The question is at which biaxial strain in the (111) plane the density of MgZnAl4O8 (F-43m) reaches 3.998 g/cm³. A tolerance of 0.006 g/cm³ is allowed. Calculations with CHGNet 0.3.0 in the chgnet package answer it. Only the following settings can be computed: -0.75, 0, +0.75 and +1.5 %.

We start at 0 %. The result is 3.964 g/cm³.

The value so far is too low. We know that stretching a crystal usually lowers its density. The next setting is therefore −0.75 %. It gives 4.001 g/cm³. This is within the tolerance. The search ends.